### Which of the crystals that contain phosphorus has the wanted effective electron mass?

We search 10 crystals that contain phosphorus for a crystal whose effective electron mass is 0.74 mₑ to within 0.03 mₑ. Each candidate is calculated separately with PBEsol, using Quantum ESPRESSO. For each candidate, the minimum direct gap is available from earlier calculations:

| candidate | minimum direct gap (eV) |
|---|---|
| Ca4SbPO (I4mm) | 1.2 |
| Mg3Zn3P4 (P-43m) | 0.8 |
| CsCdP3O6 (R3) | 3.3 |
| Zn2PHO5 (P-1) | 3.4 |
| AlIn4SbP4 (I-4) | 0.8 |
| Ga2In3P5 (I-4m2) | 0.8 |
| LiGePO4 (I-4) | 3.0 |
| Ga2InP3 (R3) | 0.9 |
| AlPS4 (I-4) | 2.5 |
| AlGaAsP (P3m1) | 1.1 |

For crystals that contain phosphorus, earlier results suggest that the effective electron mass is mostly larger where the minimum direct gap is larger. We use this as a guide. We start with AlGaAsP, which gives 0.32 mₑ. The result lies below the target, so we pick Ca4SbPO, whose minimum direct gap of 1.2 eV is larger. Its result is 0.24 mₑ. With Ca4SbPO, the result moved the wrong way. The rule of thumb is only a rough guide, and the minimum direct gap is not all that matters. We carry on. Because the last result is too low, the next choice is AlPS4, a crystal with a larger minimum direct gap (2.5 eV). It gives 0.73 mₑ. This crystal meets the target within the tolerance, and no further candidates need to be checked.